## On finding a specified minimum direct gap among crystals of space group P3m1

Calculations with PBE in CP2K are used to find, among 12 crystals of space group P3m1, one with a minimum direct gap of 1.56 eV within 0.08 eV. Each calculation treats a single candidate. The geometries on which these values rest were obtained by relaxation with r2SCAN.

The table below gives the known mean atomic mass of every candidate.

```json
[
  {"candidate": "Cd4Pb2Se3S3", "mean atomic mass (u)": 99.76},
  {"candidate": "AlGa2Sb3", "mean atomic mass (u)": 88.62},
  {"candidate": "CdZnS2", "mean atomic mass (u)": 60.48},
  {"candidate": "ZrSiC2", "mean atomic mass (u)": 35.83},
  {"candidate": "La2Y2Sc2O9", "mean atomic mass (u)": 45.97},
  {"candidate": "Sc3Ga5N8", "mean atomic mass (u)": 37.22},
  {"candidate": "AlGaBN3", "mean atomic mass (u)": 24.92},
  {"candidate": "Al2AsP", "mean atomic mass (u)": 39.96},
  {"candidate": "ScGaBN3", "mean atomic mass (u)": 27.92},
  {"candidate": "HfSiC2", "mean atomic mass (u)": 57.65},
  {"candidate": "MgCdS2", "mean atomic mass (u)": 50.21},
  {"candidate": "ZrHfTiO6", "mean atomic mass (u)": 45.95}
]
```

Earlier results for crystals of space group P3m1 show that those with a higher mean atomic mass mostly have a smaller minimum direct gap. This guides the choice of the next candidate. AlGaBN3 is calculated first and gives 3.40 eV. Being above the target, the result points to a crystal with a higher mean atomic mass. For HfSiC2, with 57.65 u, the calculation gives 1.26 eV. A straight line through the last two results places the target at a mean atomic mass of about 53.06 u. Of the remaining candidates, MgCdS2 comes nearest (50.21 u), and it gives 1.93 eV. No match was found. The mean atomic mass of the wanted crystal should fall between 50.21 u and 57.65 u, judging by the results so far and the guiding rule, and no candidate left untried lies in that interval. Among the crystals computed in three runs, HfSiC2 came closest, with 1.26 eV.